# Selecting from crystals of two elements by their elastic constants C11

Among 16 crystals of two elements, we look for one whose elastic constant C11 comes to 65 GPa, allowing 10 GPa. The elastic constant C11 is obtained with PET-OMat-S in UPET, candidate by candidate. For every candidate the volume per atom is already known from earlier calculations. The table below collects these values.

| candidate | volume per atom (Å³) |
|---|---|
| InPb3 (Fm-3m) | 30.991 |
| AlPt (P2_13) | 14.826 |
| CsF (rock salt) | 28.624 |
| Ti2Al3 (R-3m) | 16.630 |
| Ru3Ge2 (P-6m2) | 15.793 |
| In3Bi (Fm-3m) | 29.253 |
| Ni2Sn (P6_3/mmc) | 13.988 |
| TaPt3 (Cu3Au type) | 15.939 |
| CuBr (zinc blende) | 23.178 |
| Au5Pt3 (P4mm) | 16.971 |
| Ag2O (Pn-3m) | 18.565 |
| ThCo2 (P6/mmm) | 17.860 |
| Cd7Ge (P4/mmm) | 22.628 |
| InP (wurtzite) | 26.447 |
| La2O3 (P-3m1) | 16.588 |
| Mo3Te (Fm-3m) | 16.876 |

Among crystals of two elements, a larger volume per atom has mostly gone together with a lower elastic constant C11 in earlier results, and the search makes use of this. The first candidate is Ti2Al3, whose elastic constant C11 comes out at 82 GPa. Being too high, the value points to a larger volume per atom. Accordingly, ThCo2 (17.860 Å³) is calculated next, giving 183 GPa. Against expectation, the calculation for ThCo2 leads away from the target. Since the volume per atom does not account for everything, more candidates have to be tried. Being too high, the value points to a larger volume per atom. Accordingly, CuBr (23.178 Å³) is calculated next, giving 54 GPa. Drawing a straight line through the last two points, one expects the target at a volume per atom of roughly 22.725 Å³. The nearest remaining crystal is Cd7Ge, with 22.628 Å³, which yields 60 GPa. With this result inside the tolerance, the search among the crystals stops here.